### In search of the right biaxial strain in the (010) plane: the volume per atom of ZrTiO4 (C2/m)

At which biaxial strain in the (010) plane does the volume per atom of ZrTiO4 (C2/m) reach 13.80 Å³, within 0.02 Å³? Calculations with PET-OMat-S in UPET are used to answer this question. Calculations are available only at the following settings: -0.75, 0, +0.75 and +1.5 %.

A first calculation at 0 % yields 13.66 Å³.
It is well established that stretching a crystal usually gives it more volume. As the current result was too low, the setting +1.5 % was the sensible next choice, and it returned 13.92 Å³.
A linear estimate from the two most recent results points to roughly +0.81 %. The closest setting that can be used is +0.75 %, and it yields 13.79 Å³.
That meets the target: at +0.75 %, the value is 13.79 Å³, and the search ends after three runs.